I wanted to find which of 11 crystals of four elements has a longitudinal speed of sound of 3.338 km/s, within 0.100 km/s, calculating the longitudinal speed of sound for one candidate at a time with SevenNet-l3i5 in SevenNet 0.13.0. The candidates and their known mean atomic mass are as follows.

```
candidate           mean atomic mass (u)
Hf2NbMoN4 (I-4m2)                     75
SnPb2TeSe2 (P-3m1)                   136
RbLaZr2S6 (P4/mmm)                    60
NaNb2CuO6 (R3)                        37
AlGaIn2S6 (P-6m2)                     52
LaTiAsO6 (P312)                       40
MgZn3Ge4O12 (C2)                      35
ScAlIn2O6 (R3)                        40
MgZnSi2O6 (Cm)                        24
Ge5Te3SeS (Cm)                        86
Al2TeSeS (Cc)                         59
```

For crystals of four elements, earlier results show that a higher mean atomic mass mostly goes with a lower longitudinal speed of sound, and I choose the next candidate on that basis. I started with LaTiAsO6 and obtained 6.361 km/s. The result is above the target. Next came Ge5Te3SeS, with a higher mean atomic mass of 86 u, which gave 2.835 km/s. Linear estimate: mean atomic mass of about 79 u. Nearest remaining candidate: Hf2NbMoN4, 75 u. Result: 5.817 km/s. I stopped after three runs without finding the crystal. Given the search rule and my results, its mean atomic mass should lie between 75 u and 86 u, and every untried candidate falls outside that range. The best I reached was 2.835 km/s for Ge5Te3SeS.